Using MACE-MPA-0 in MACE 0.3.16, candidates from 9 crystals of space group Amm2 are calculated in turn to find a Young's modulus of 74.3 GPa, within 5.0 GPa.

Each candidate and its volume per atom, computed earlier:

| candidate | volume per atom (Å³) |
|---|---|
| ScZrAgHg5 | 21.6 |
| ScNbPt2 | 17.6 |
| AlCd2AgTe4 | 34.4 |
| NiPd5Si3 | 14.0 |
| GaIn3BiAs3 | 30.9 |
| Li8TiSnO8 | 10.7 |
| Ni2PtRu3Si3 | 12.6 |
| ScVSi2Ge2 | 15.7 |
| Al2GaBP3N | 15.8 |

Guide for the choice: in earlier results for crystals of space group Amm2, volume per atom and Young's modulus mostly move in opposite directions, a larger volume per atom with a lower Young's modulus.

Starting with GaIn3BiAs3: 39.1 GPa. That is below the target, so the next candidate should have a smaller volume per atom: ScZrAgHg5, whose volume per atom is 21.6 Å³. It gives 59.9 GPa. Following a straight line through the last two results, a volume per atom of about 15.2 Å³ should fit. ScVSi2Ge2, with 15.7 Å³, is the nearest remaining and gives 175.4 GPa. The value lies above the target. A larger volume per atom is called for, and ScNbPt2, at 17.6 Å³, gives 89.0 GPa. Target 74.3 GPa not reached. The rule behind the search and the results to date point to a volume per atom between 17.6 Å³ and 21.6 Å³. No untried candidate lies there. The closest result came from ScZrAgHg5, with 59.9 GPa.